Which of these 11 films with (001) faces reaches a maximum atomic spin moment of 3.8 μB, within 0.1 μB? We find out by running PBE in FLEUR on one candidate after another. For reference, these are the densities of states near the Fermi level of the candidates from earlier calculations.

```
candidate        crystal structure                     film  DOS within 0.2 eV of the Fermi level (states/eV per atom)
Mn2As(001)                  P4/nmm                   19.0 Å                                                       0.90
Fe2NiW2(001)                     –    7 Å, W at the surface                                                       1.50
CoRh2(001)                       –  12 Å, Co at the surface                                                       1.43
FeCo2Ni2Ru(001)                  –  12 Å, Ru at the surface                                                       1.26
Ni3Pd2(001)                   C2/m                   10.9 Å                                                       1.56
Fe(001)                        bcc                    4.3 Å                                                       1.23
AlCo2Ru2(001)                    –   7 Å, Co at the surface                                                       1.53
CrTe(001)                rock salt                   14.3 Å                                                       0.52
FeCo(001)                     Imma                   16.1 Å                                                       0.75
Fe4Ni(001)                  I4/mmm                    7.1 Å                                                       1.29
FeCoNi(001)                      –  12 Å, Fe at the surface                                                       0.92
```

We can use a trend from earlier results. For films with (001) faces, the maximum atomic spin moment is mostly smaller where the density of states near the Fermi level is higher.

Our first calculation, for FeCo(001), gives 2.9 μB. The value is too low. Going to a lower density of states near the Fermi level, the next candidate is CrTe(001) at 0.52 states/eV per atom, giving 3.8 μB. That matches 3.8 μB within the tolerance, so this crystal is our answer.